W2MoS9 (Cmmm): density controlled by pressure

Question: at which pressure does the density of W2MoS9 (Cmmm) reach 4.006 g/cm³, within 0.010 g/cm³? Calculations with PET-OMAD-S in UPET 0.3.1 answer it. The accessible settings are limited to 0, 1.5, 3 and 4.5 GPa.

The first run, at 4.5 GPa, gives 4.079 g/cm³.
So far the value is too high, and pressure raises the density. Hence the next run uses 1.5 GPa. Result: 3.934 g/cm³.
A linear estimate from the last two runs gives about 3.0 GPa. The next run uses the nearest setting, 3 GPa, and gives 4.008 g/cm³.
That is within the tolerance. The search stops here, after three runs.

Every run made so far is collected below, earliest first.

| pressure (GPa) | density (g/cm³) |
|---|---|
| 4.5 | 4.079 |
| 1.5 | 3.934 |
| 3 | 4.008 |